Among 9 crystals that contain oxygen, the aim was a minimum direct gap of 4.986 eV to within 0.200 eV. Each candidate was calculated in turn with DD-r2SCANH in VASP 6.6.1. The structures had been relaxed beforehand with HSE06. The known mean atomic mass of all candidates is given below.

\begin{tabular}{lrr}
\hline
candidate & structure & mean atomic mass (u) \\
\hline
SnO2 & Fd-3m & 50 \\
CaSiO3 & cubic perovskite & 23 \\
ZrHf2TiO8 & C2/m & 52 \\
GaAgO2 & R-3m & 52 \\
SrZnO2 & R-3m & 46 \\
SiO2 & P3\_221 & 20 \\
NaGaO2 & R-3m & 31 \\
PNO & I2\_12\_12\_1 & 20 \\
ZrO2 & fluorite & 41 \\
\hline
\end{tabular}

In earlier results for crystals that contain oxygen, the minimum direct gap was mostly smaller when the mean atomic mass was higher. The candidates were chosen with this in mind.

The first candidate was PNO, with a minimum direct gap of 9.029 eV.

Too high: the next choice was ZrO2, whose mean atomic mass was higher at 41 u. The result was 5.858 eV.

A straight line through the last two results put the target at a mean atomic mass of about 47 u. Of those left, SrZnO2 came nearest, at 46 u, and gave 5.728 eV.

This was too high, so the next candidate had a higher mean atomic mass: SnO2, at 50 u. It gave 5.099 eV.

That matched the target of 4.986 eV, so the search stopped after four runs.